Target electron affinity of HgSe (zinc blende): determination of the required thickness of a film with (110) faces

At which thickness of a film with (110) faces does the electron affinity of HgSe (zinc blende) come to 5.02 eV, within 0.05 eV? This is answered by HSE06 calculations carried out in VASP 6.6.1. The calculations were based on structures previously relaxed with r2SCAN. The settings available for runs are limited to 4.3, 8.7, 13 and 17.4 Å.

The first run, at 8.7 Å, gives 4.50 eV. The value is too low. To find which way to go, a run at 13 Å is made, giving 4.80 eV. Since the target has not yet been reached in this direction, 17.4 Å is taken next, with the result 5.00 eV. The result at 17.4 Å, 5.00 eV, meets the target of 5.02 eV. Three runs were needed in total.